### Search for the pressure that gives LaPd3B (Pm-3m) the wanted lattice parameter a

Here the question is at what pressure the lattice parameter a of LaPd3B (Pm-3m) comes to 4.35 Å within 0.01 Å, and it is answered by r2SCAN calculations run in VASP. Only the settings 0, 4, 8 and 16 GPa were accessible in the calculations.

The search begins at 0 GPa, where the result is 4.39 Å. Given that pressure usually shortens the lattice parameters, and that the value so far is too high, the next setting is 4 GPa. It gives 4.35 Å. The result meets the target of 4.35 Å within the tolerance, which ends the search.